## The pressure at which AlIn2Sb2P (C2/m) reaches a given density

At which pressure does the density of AlIn2Sb2P (C2/m) reach 6.34 g/cm³, within 0.04 g/cm³? Calculations with PET-MAD-S 1.6 in UPET answer this. For this question the available settings are 0, 2, 4 and 6 GPa, and the answer must be drawn from among them.

A first calculation at 4 GPa yields 6.21 g/cm³. The value so far is too low. Since pressure raises the density, the next setting lies on the side that corrects this, and it is 6 GPa. It gives 6.42 g/cm³. Here the search finds no suitable setting. The target of 6.34 g/cm³ falls between the results for 4 GPa and 6 GPa, yet both miss it by more than the tolerance. The best available choice is 6 GPa, with 6.42 g/cm³. Linear interpolation between the two results suggests the target would be met at about 5.2 GPa.